The question is this. At what biaxial strain in the (001) plane does the mean nearest-neighbour distance of CoNi4Si10 (C2/m) reach 2.3116 Å, within 0.0008 Å? We answer it with PBEsol calculations in VASP 6.6.1. The available settings are -1, -0.5, 0, +0.5 and +1 %. No others can be run.

To begin, we take 0 %. This yields 2.3076 Å. The result so far is too low. Physics gives a guide here: stretching a crystal usually moves its atoms apart. Following it, we choose +0.5 % and obtain 2.3113 Å. The target is met, so the search finishes.